## Finding the strain along [1-100] under uniaxial stress that gives Hf2Ta3C5 (R-3m) the wanted mean nearest-neighbour distance

To find out which strain along [1-100] under uniaxial stress brought the mean nearest-neighbour distance of Hf2Ta3C5 (R-3m) to 2.2497 Å (within 0.0006 Å), I did a series of calculations in UPET with PET-OMat-S. The set of settings open to calculation was -1, -0.5, 0, +0.5 and +1 %, and nothing else.

The starting point was 0 %, and the run there gave 2.2595 Å. With the result too high, I used the fact that stretching a crystal usually moves its atoms apart to pick the side of the next step. −1 % gave 2.2493 Å. The result was within the tolerance, which ended the search after two runs. For exactly 2.2497 Å, interpolating between the runs gave a setting of about −0.961 %.